This section concerns the share of B replaced by Si needed for the lattice parameter a of AlBAs2 (P-4m2) to reach 3.68 Å, within a tolerance of 0.01 Å. I ran PBE calculations in GPAW 26.7.0 at successive settings. Calculations can be carried out only at the following settings: 0, 6.25, 12.5 and 25 %.

I started the search at 25 %, which gave 3.79 Å. Starting from an extreme setting gave a value that was too high. With every remaining setting on one side, 12.5 % was tried next, and the result was 3.74 Å. I continued in the same direction to 0 %, as the last step had not gone far enough. This yielded 3.68 Å. The result agrees with the target within the tolerance, and the search was complete after three runs.